### Setting the density of ZnHg3TeSe2S (Pm) through the biaxial strain in the (001) plane

At which biaxial strain in the (001) plane does the density of ZnHg3TeSe2S (Pm) reach 7.14 g/cm³, within 0.02 g/cm³? We answer this with AM05 calculations in SIESTA. Only the settings -2, -1, 0, +1 and +2 % can be used.

First run: 0 %, giving 7.21 g/cm³. The current result is too high. It is known that stretching a crystal usually lowers its density. This points to +1 %, which gives 7.13 g/cm³. That is close enough to 7.14 g/cm³. No further runs are needed.